Tuning the volume per atom of Sc2Ge3Te3Se3 (C2/m) by pressure

For Sc2Ge3Te3Se3 (C2/m), the pressure that gives a volume per atom of 25.487 Å³, within 0.040 Å³, is sought with PBE calculations in the unnamed plane-wave code. Available settings for runs: 0, 0.5, 1 and 1.5 GPa, and none in between.

A first calculation at 0 GPa yields 26.254 Å³. The value so far is too high. Since pressure lowers the volume per atom, the next run uses 1 GPa, which gives 25.734 Å³. The last two runs, joined by a straight line, point to about 1.48 GPa. 1.5 GPa is the closest available and gives 25.494 Å³. That meets the target of 25.487 Å³ within tolerance. The search stops here, after three runs.